We want the pressure that brings the lattice parameter c of SiSnPbC (P3m1) to 25.8297 Å, with a tolerance of 0.0400 Å. To find it, we run calculations with rev-vdW-DF2 in VASP at several settings. Only the settings 0, 1.5, 3 and 4.5 GPa are open to us, so we work with these.

Our first try is at 0 GPa, and it comes out at 26.4885 Å. With the result too high, we use a piece of physics: pressure usually shortens the lattice parameters. That puts the next setting at 1.5 GPa, and the calculation gives 26.1249 Å. The last two runs define a straight line that meets the target at around 2.7 GPa. At 3 GPa, the closest setting, we get 25.8561 Å. That is close enough to the target of 25.8297 Å, and we can stop.